### Search over strain along [001] under uniaxial stress for a target band gap of Ga3AlAs4 (Amm2)

Using GPAW with PBE, I looked for the strain along [001] under uniaxial stress at which the band gap of Ga3AlAs4 (Amm2) came to 0.41 eV, allowing a deviation of 0.01 eV. The set of settings open to calculation was -4.5, -3, -1.5 and 0 %, and nothing else.

Starting at −3 %, I got 0.38 eV. The result fell short of the target, and I did not yet know which way to go, so I ran −4.5 % next to find out. It gave 0.34 eV. The last two runs, joined by a straight line, pointed to about −1.9 %. The closest setting I could use was −1.5 %, and it gave 0.41 eV. The result was within the tolerance, which ended the search after three runs.

For reference, these were all the runs, in the order they were done:

| strain (%) | band gap (eV) |
|---|---|
| −3 | 0.38 |
| −4.5 | 0.34 |
| −1.5 | 0.41 |